The task: find which of 15 crystals that contain antimony reaches a minimum direct gap of 0.91 eV, within 0.07 eV, calculating one candidate at a time with r2SCAN in VASP. Known values of volume per atom from earlier calculations:

```
candidate	structure	volume per atom (Å³)
Ca4Sb2O	I4/mmm	25.704
Al2Ga2SbAs3	Pm	24.290
Al5SbAs5P	Cm	23.592
Nb2SbAsO8	P1	13.477
AlGa3Sb4	Pmm2	29.056
Ag6SbPS6	R3	21.983
InGe2SbTe5	Cm	31.865
Al4InSb5	Cm	30.567
Al4GaSb2As3	R3m	25.453
GaBSbAs	R3m	20.518
TaFeSb	half-Heusler	17.258
BaSrScSbO6	R3	13.552
BaMg2Sb2	I4/mmm	30.974
AlIn4Sb5	Cm	33.993
SbF3	ReO3 type	20.971
```

In earlier results for crystals that contain antimony, volume per atom and minimum direct gap mostly move in opposite directions, a larger volume per atom coming with lower values of minimum direct gap. The next candidate is chosen accordingly.

The search starts with SbF3: 1.79 eV.

This is more than the target, which points toward a larger volume per atom. AlGa3Sb4, with 29.056 Å³, gives 0.68 eV.

Linear estimate from the last two results: a volume per atom of about 27.381 Å³. Next is Ca4Sb2O, nearest at 25.704 Å³, giving 1.54 eV.

Of all three runs, the one closest to the goal was that of AlGa3Sb4, at 0.68 eV. By the results so far and the guiding rule, the crystal sought should have a volume per atom between 25.704 Å³ and 29.056 Å³, yet no candidate still untried lies there, and the search ends.